Runs with PET-MAD-S 1.6 in UPET search for the pressure that brings the density of InPd (CsCl type) to 11.286 g/cm³, within 0.040 g/cm³. At 0, 2.5, 5, 7.5 and 10 GPa a run is possible, and at no other setting.

Starting at 0 GPa yields 10.465 g/cm³. Because pressure raises the density, a value that is too low calls for a move toward 5 GPa. There the result is 10.899 g/cm³. From the last two runs, a linear estimate gives roughly 9.5 GPa. 10 GPa is the nearest setting on offer, and it yields 11.271 g/cm³. Here the search ends, since the result is within the tolerance.